Which of 10 crystals of space group P2/m has a formation energy of −1.732 eV/atom, to within 0.070 eV/atom? We calculate the formation energy for one candidate at a time, using LDA in SIESTA 5.4.2. The table below lists the mean nearest-neighbour distance of each candidate, taken from earlier calculations.

```
candidate   mean nearest-neighbour distance (Å)
Al6NiCu4Ru                                 2.46
Fe2NiIr                                    2.50
InSbTe3                                    2.98
HfPtSe4                                    2.56
YSc2InN4                                   2.26
HfSn3O8                                    2.06
ZrNbC                                      2.18
Ru3WO8                                     1.92
Pt2TeSe3                                   2.56
WMoS4                                      2.41
```

We can use earlier results for crystals of space group P2/m here: those with a larger mean nearest-neighbour distance mostly have a higher formation energy, so this guides the choice. We start with Fe2NiIr, whose formation energy comes out as 0.018 eV/atom. That is too high, so we pick a crystal with a smaller mean nearest-neighbour distance: Ru3WO8, whose mean nearest-neighbour distance is 1.92 Å. It gives −1.741 eV/atom. This is close enough, so this crystal is our answer after two runs.